**Tuning the mean nearest-neighbour distance of LuNbO4 (P-4m2) through the pressure**

The question here is at which pressure the mean nearest-neighbour distance of LuNbO4 (P-4m2) comes to 2.063 Å, to within 0.001 Å. Calculations with PET-MAD-S 1.6 in UPET 0.3.1 are used to find it. The settings open to us are limited to 0, 5, 10 and 20 GPa, so only these can be considered.

At 0 GPa, the first calculation yields 2.066 Å.

We know that pressure usually brings the atoms closer together. With the current value too high, this points to 5 GPa as the next setting, and the run there gives 2.062 Å.

That lies close enough to the target of 2.063 Å, and the search is complete after two runs.

By interpolation between the runs, the exact value 2.063 Å corresponds to about 3.75 GPa.